**Identification of a crystal with a specified Fermi velocity among crystals of the CdI2 type**

This section describes a search among 10 crystals of the CdI2 type for a Fermi velocity of 3.9 ×10⁵ m/s, with a tolerance of 0.2 ×10⁵ m/s. Calculations are performed with PBE in GPAW, one candidate at a time. Prior to these calculations, all structures were relaxed with PBEsol. The following table gives the known mean atomic mass of every candidate.

| candidate | mean atomic mass (u) |
|---|---|
| Co2Cu | 60.47 |
| PtRu2 | 132.41 |
| VMn2 | 53.61 |
| NiTe2 | 104.63 |
| Cu2Pt | 107.39 |
| Co2Ir | 103.36 |
| WMo2 | 125.25 |
| VCr2 | 51.64 |
| Ni2Pt | 104.16 |
| Co2Pd | 74.76 |

In earlier results for crystals of the CdI2 type, the Fermi velocity is mostly higher when the mean atomic mass is higher. The selection of candidates is based on this.

1. The first candidate is Cu2Pt, for which a Fermi velocity of 8.5 ×10⁵ m/s is obtained.
2. A lower mean atomic mass is sought in the next candidate because the last result lies above the target. This leads to VCr2, with 51.64 u, which gives 3.6 ×10⁵ m/s.
3. From the last two results, a linear estimate points to a mean atomic mass of roughly 55.05 u. Among those left, VMn2 is closest with 53.61 u. It returns 3.3 ×10⁵ m/s.
4. The calculation of VMn2 does not follow the rule of thumb, as the result moved away from the target. Other factors besides the mean atomic mass are thus involved, and the search continues. A higher mean atomic mass is sought in the next candidate because the last result lies below the target. This leads to Co2Cu, with 60.47 u, which gives 3.8 ×10⁵ m/s.

The search ends here, since this crystal reaches the target of 3.9 ×10⁵ m/s within the tolerance after four runs.